We search 10 crystals that contain aluminium for one with a mean nearest-neighbour distance of 2.61 Å, within 0.02 Å, computing candidates one by one with PET-OMAD-S in UPET. Each candidate's mean atomic mass is known beforehand and given below.

| candidate | mean atomic mass (u) |
|---|---|
| Li6AlIn5 (P3m1) | 53.6 |
| Al8Sb7As (Fmm2) | 71.4 |
| Al2GaInN4 (Amm2) | 36.8 |
| Al5Mo3 (P4/mmm) | 52.8 |
| YSc2AlN4 (Cccm) | 32.7 |
| Al4Co3Os (Im-3m) | 59.4 |
| Y2ScAl2In3N8 (Cmm2) | 45.8 |
| ScAlIr2 (P4/mmm) | 114.1 |
| Sc4Mn7Al (P-3m1) | 49.3 |
| AlGaHgTe4 (I-4) | 115.4 |

Guiding the search is a trend seen earlier in crystals that contain aluminium, whose members with a higher mean atomic mass mostly show a larger mean nearest-neighbour distance.

Starting from ScAlIr2, the calculated mean nearest-neighbour distance is 2.67 Å. Too high. Moving to a lower mean atomic mass, we try Al8Sb7As (71.4 u) and get 2.60 Å. Here the search ends, since this is the crystal that was looked for.